Runs with PET-OMat-S in UPET are used to find the strain along [110] under uniaxial stress at which SnSe2 (I-42d) reaches a volume per atom of 33.40 Å³. A deviation of up to 0.05 Å³ is accepted. Runs are possible only at -4.5, -3, -1.5 and 0 %.

At 0 %, the first run yields 34.46 Å³.

The current value is too high. The next setting follows from physics, because stretching a crystal usually gives it more volume. We choose -1.5 %. It yields 34.16 Å³.

A straight line through the two latest points suggests -5.3 %. Running at -4.5 %, as close as the settings allow, gives 33.42 Å³.

This is within the tolerance of the target, 33.40 Å³. The search ends here, after three runs.